A search of crystals that contain magnesium for a given band gap

The task is to find, among 12 crystals that contain magnesium, one with a band gap of 1.1 eV, within 0.1 eV. Candidates are calculated one by one with revPBE in Quantum ESPRESSO.

The mean atomic mass is known for every candidate. It is given below:

```
candidate           mean atomic mass (u)
MgAu (CsCl type)                     111
MgAg3 (Cu3Au type)                    87
MgSiN2 (R-3m)                         20
LiMg (CsCl type)                      16
MgZn3O4 (Pm-3m)                       36
CaMgS2 (R-3m)                         32
Mg3ZnO4 (Pm-3m)                       25
MgSiN2 (I-42d)                        20
SrMgS2 (R-3m)                         44
MgZnO2 (P4/mmm)                       30
LiMg2Pt (Heusler)                     63
Mg2AlPd (F-43m)                       46
```

For crystals that contain magnesium, mean atomic mass and band gap mostly move in opposite directions in earlier results. A higher mean atomic mass thus points to a smaller band gap. This rule is limited to crystals that contain magnesium.

1. We start with Mg3ZnO4, which gives 2.1 eV.
2. The result is above the target, so we pick a crystal with a higher mean atomic mass. This is Mg2AlPd, with 46 u. It yields 0.0 eV.
3. Drawing a straight line through the last two points gives a mean atomic mass near 35 u. MgZn3O4, at 36 u, is the nearest remaining choice. It yields 1.1 eV.

This crystal meets the target. No further candidates are needed.